Using MS2 in GPAW 26.7.0, the density of states near the Fermi level was computed candidate by candidate to find, among 10 crystals that contain niobium, one at 1.5 states/eV per atom within 0.1 states/eV per atom. Prior to these calculations, the structures were relaxed with PBE.

The following table contains the mean atomic mass of all candidates, which was known in advance.

| candidate | mean atomic mass (u) |
|---|---|
| Ta2NbC3 (Immm) | 82 |
| TaNbSiC (P4/mmm) | 78 |
| NbN (WC type) | 53 |
| NbN (rock salt) | 53 |
| TaNbN2 (P4/mmm) | 75 |
| TaNbCN (P3m1) | 75 |
| NbW3 (Cu3Au type) | 161 |
| SrNbO3 (cubic perovskite) | 46 |
| Ba2TiNbO6 (Fm-3m) | 51 |
| TaNbC2 (R-3m) | 74 |

The selection relied on a trend observed earlier for crystals that contain niobium: where the mean atomic mass was higher, the density of states near the Fermi level was mostly higher as well.

For SrNbO3, calculated first, the density of states near the Fermi level came out as 0.2 states/eV per atom. As the result was too low, NbW3 followed, with a higher mean atomic mass of 161 u. It gave 1.5 states/eV per atom. The search among crystals ended here, as this candidate matched the target within the tolerance.